To find the share of Sn replaced by Ti at which SnO2 (rutile) has a density of 6.7 g/cm³ within 0.1 g/cm³, runs at several settings are calculated with r2SCAN+D3(BJ) in the unnamed plane-wave code. Calculations are available only at 0, 25, 50, 75 and 100 %.

At 0 %, the first calculation gives 6.9 g/cm³. At the first setting, which lies at the edge of the range, the value was too high. The search continues on the only side left, with 25 %, and the result is 6.3 g/cm³. Since 0 % and 25 % are neighbouring settings whose results bracket the target of 6.7 g/cm³, and neither is within the tolerance, no setting fits. The best available is 0 %, giving 6.9 g/cm³. Joining the two results by a straight line suggests about 8 %.